### Finding the share of Os replaced by Ru that gives Os (hcp) a target volume per atom

At what share of Os replaced by Ru does the volume per atom of Os (hcp) reach 14.03 Å³, within 0.03 Å³? We answer this with PBE calculations in VASP. The settings open to us are limited to 0, 25, 50, 75 and 100 %.

A first calculation at 0 % yields 14.27 Å³. Starting from an extreme setting gave a value above the target. That leaves only the settings on one side, and 50 % comes next, at 14.02 Å³. That is within the tolerance of the target, so the search stops here.